**Search among crystals of space group P2_1/c for a target formation energy**

The task is to find which of 13 crystals of space group P2_1/c has a formation energy of -2.62 eV/atom, within 0.05 eV/atom. The formation energy is calculated for one candidate at a time with PBE+U in VASP.

Values of volume per atom for each candidate, from earlier calculations, are listed below.

```
candidate,volume per atom (Å³)
NaMnAg2F6,14.24
MnCu2F6,12.53
Ho2MnNiO6,11.05
La2VNiO6,12.33
Mg2MnAs2O8,14.41
La2MnIrO6,13.16
Cs6Mn2O7,24.77
InCoF4,14.29
V2P2O7,11.60
CoSn2P2O10,12.74
Sr2CoWO6,12.97
Cs2KCoO3,22.98
Mn2FeP2O8,12.61
```

In earlier results for crystals of space group P2_1/c, volume per atom and formation energy mostly increase together. Candidates are chosen accordingly.

1. Cs2KCoO3 is calculated first and gives -1.49 eV/atom.
2. Since the value is above the target, V2P2O7 is chosen next for its smaller volume per atom of 11.60 Å³. It yields -2.60 eV/atom.

This is the required crystal. The search is complete after two runs.